## A target change in volume per atom among bismuth-doped crystals

The task: find one of 13 bismuth-doped crystals whose change in volume per atom is 1.113 %, within 0.080 %. We calculate candidates one by one with PBEsol in GPAW 26.7.0.

For each candidate, earlier calculations provide the distance to the site's neighbours. We list these values below.

```
candidate,crystal structure,defect,mean distance to neighbours (Å)
SnGeSiC,P3m1,"Bi-doped, cell of 36 atoms",2.4596
Ge3Sn3N8,R-3m,"Bi-doped, cell of 28 atoms",2.2515
Si,diamond,"Bi-doped, cell of 54 atoms",2.6171
Si3Ge3Sn2,P3m1,"Bi-doped, cell of 32 atoms",2.6838
Ti2TaSi3C6,P3m1,"Bi-doped, cell of 36 atoms",2.2746
Cu2ZnSnS4,I-42m,"Bi-doped, cell of 32 atoms",2.6227
Ba2GeTe2Se2,P2_1/m,"Bi-doped, cell of 28 atoms",2.6817
Au2PbP2,Cmcm,"Bi-doped, cell of 30 atoms",3.1832
Si4Ge7Sn,P3m1,"Bi-doped, cell of 36 atoms",2.7780
Cd2SnO4,Pbam,"Bi-doped, cell of 28 atoms",2.1993
HfSnS4,Imma,"Bi-doped, cell of 24 atoms",2.7105
Nb2AsC,P6_3/mmc,"Bi-doped, cell of 32 atoms",2.7976
Cd3Hg2Te3Se2,R3m,"Bi-doped, cell of 30 atoms",2.8043
```

For bismuth-doped crystals, earlier results link the two properties: when the distance to the site's neighbours is larger, the change in volume per atom is mostly smaller. We choose candidates with this in mind.

First we calculate Bi-doped Au2PbP2. We get 0.139 %. The result lies below the target. The next candidate needs a smaller distance to the site's neighbours. We take Bi-doped Cd3Hg2Te3Se2 (2.8043 Å) and get 0.263 %. We need a higher value, so we move to a smaller distance to the site's neighbours. Bi-doped SnGeSiC has 2.4596 Å and gives 1.452 %. Fit a straight line to the last two results. The target sits at a distance to the site's neighbours of about 2.5579 Å. Bi-doped Si, with 2.6171 Å, is the best match left and yields 1.184 %. This is within the tolerance of the target, and the search stops after four runs.